Screening of crystals of three elements by effective electron mass

Goal: find among 12 crystals of three elements one with an effective electron mass of 0.40 mₑ within 0.02 mₑ. Candidates are calculated one after another using TASK in GPAW. Relaxation of the structures preceded these runs and used r2SCAN. Earlier calculations give the minimum direct gap for every candidate. These values are listed here.

| candidate | structure | minimum direct gap (eV) |
|---|---|---|
| CaCo2Se4 | spinel | 1.25 |
| TaRuBi | half-Heusler | 1.39 |
| MgSiO3 | Cm | 3.40 |
| LiMgSb | P6_3mc | 3.16 |
| CsPbBr3 | cubic perovskite | 2.96 |
| TlBiSe2 | R-3m | 1.05 |
| Sc3C2I | P-3m1 | 1.29 |
| SiGe3O8 | Cmmm | 3.94 |
| LiCdSb | P6_3mc | 0.97 |
| TaRuAs | half-Heusler | 1.77 |
| SrAl2Bi2 | P6_3/mmc | 0.49 |
| AgNbO3 | R-3 | 3.30 |

For crystals of three elements, earlier results link minimum direct gap and effective electron mass. A larger minimum direct gap mostly means a larger effective electron mass. The next candidate is chosen on that basis.

1. Starting candidate: AgNbO3, with 1.67 mₑ.
2. That is too high. Next comes a crystal with a smaller minimum direct gap: LiCdSb, at 0.97 eV. It gives 0.07 mₑ.
3. By a straight line through the last two points, the target lies at a minimum direct gap of about 1.45 eV. The next pick is TaRuBi (1.39 eV), which gives 0.21 mₑ.
4. The two latest results on a straight line point to a minimum direct gap near 1.96 eV. Of the remaining crystals, TaRuAs is closest, with 1.77 eV. It gives 0.32 mₑ.
5. Too low. So the next pick has a larger minimum direct gap. CsPbBr3, with 2.96 eV, gives 0.25 mₑ.
6. CsPbBr3 went the wrong way. So the minimum direct gap alone does not decide the result. The search continues. We are below the target, so we go to LiMgSb, whose minimum direct gap is larger at 3.16 eV. This gives 0.41 mₑ.

The target was 0.40 mₑ. This crystal meets it. No further candidates are needed.